The task is to locate the pressure at which AlH3 (R-3c) reaches a band gap of 2.87 eV, with a tolerance of 0.01 eV. Calculations were done with revPBE in FLEUR. Before these calculations, all structures were relaxed using PBEsol. Runs are available only at 0, 1.5, 3, 4.5 and 6 GPa.

Starting at 0 GPa yields 2.67 eV. Too low at the extreme setting means every candidate left lies on one side of it. The next run uses 3 GPa and returns 2.87 eV. Since this is within tolerance, the search ends after two runs.